### Choosing from crystals that contain tantalum on the basis of density of states near the Fermi level

Candidates are drawn from 12 crystals that contain tantalum, and for each in turn the density of states near the Fermi level is calculated with PBE in SIESTA. The aim is a value of 1.374 states/eV per atom, within 0.040 states/eV per atom. For each candidate, the mean nearest-neighbour distance has already been calculated. The values are as follows.

```
candidate     structure  mean nearest-neighbour distance (Å)
HfTaC2           P4/nmm                                 2.24
Ta2Nb             P-3m1                                 2.85
TaNi3Si3Ge           Pm                                 2.39
Ti4TaC5            R-3m                                 2.18
Ti2TaRuSi4         Pmmm                                 2.54
Ti4TaC5          I4/mmm                                 2.15
Ta7Nb             Im-3m                                 2.87
TaC         zinc blende                                 2.09
TiTaNbC3           P3m1                                 2.21
TaSiGe2             R3m                                 2.46
Ta2AlCo            Pmmm                                 2.74
ZrTa3C4            Pmm2                                 2.27
```

In earlier results for crystals that contain tantalum, those with a larger mean nearest-neighbour distance have mostly shown a higher density of states near the Fermi level. The search makes use of this.

Ti4TaC5 (I4/mmm) is taken first. Its density of states near the Fermi level is 0.224 states/eV per atom. The value lies below the target, so Ta7Nb, whose mean nearest-neighbour distance of 2.87 Å is larger, is calculated next, giving 1.399 states/eV per atom. As the value meets the target of 1.374 states/eV per atom within the tolerance, the search ends with this crystal.